### Tuning the volume per atom of Al2GaP3 (I-4m2) by strain along [001] under uniaxial stress

At which strain along [001] under uniaxial stress does the volume per atom of Al2GaP3 (I-4m2) reach 20.411 Å³, within 0.007 Å³? This was determined by PBEsol calculations in Quantum ESPRESSO 7.5. Calculations are available only at -0.8, 0, +0.8 and +1.6 %.

Starting at 0 %, the calculation returns 20.310 Å³.

So far the value is too low. It is known that stretching a crystal usually gives it more volume. The search therefore continues with +1.6 %, and the result is 20.411 Å³.

This value meets the target within the tolerance, and the search is therefore complete.